**Search among crystals of four elements for a target formation energy**

A crystal with a formation energy of −0.4745 eV/atom, to within 0.0900 eV/atom, is to be found among 9 crystals of four elements. Each candidate is calculated in turn with PBE in CP2K. For each candidate, the mean nearest-neighbour distance had already been calculated. These values are collected in the table below.

```
candidate            mean nearest-neighbour distance (Å)
Si2AsP3O14 (P1)                                    1.592
PdPt3SiGe3 (Pm)                                    2.499
TiWSnTe6 (Cm)                                      2.801
Ga4Sb2AsP (Pm)                                     2.505
ZrSi2SnO8 (I-4m2)                                  1.731
Li2NbAgS4 (P-42m)                                  2.393
SrLi2Ta2O7 (I4/mmm)                                2.041
Al3Ga2As3N2 (Cm)                                   2.127
Ga5InAs5P (P3m1)                                   2.497
```

For crystals of four elements, earlier results indicate that the mean nearest-neighbour distance and the formation energy mostly rise together. Candidates were therefore chosen on this basis.

The calculation for the first candidate, Si2AsP3O14, yields −1.9035 eV/atom.

With the result too low, Al3Ga2As3N2 is taken next, as its mean nearest-neighbour distance of 2.127 Å is larger. It gives −0.4453 eV/atom.

The target of −0.4745 eV/atom is matched within the tolerance by this crystal, and the search was closed after two runs.